## Strain normal to the plane of Al3GaO6 (R3) as a function of biaxial strain in the (0001) plane

We want the biaxial strain in the (0001) plane that brings the strain normal to the plane of Al3GaO6 (R3) to 1.3 %. A deviation of up to 0.1 % is accepted. The runs use SevenNet-l3i5, in SevenNet. Bear in mind that the runs are limited to -2.4, -1.2, +1.2 and +2.4 %.

To begin, we take +2.4 %. This yields −1.3 %.

The current value is too low. It is known that a crystal that is stretched in a plane usually gets thinner across it. This points towards −1.2 %, which gives 0.7 %.

A straight line through the last two runs reaches the target at about −2.3 %. The nearest setting available is −2.4 %. It gives 1.3 %.

That lies within the tolerance. The search is complete after three runs.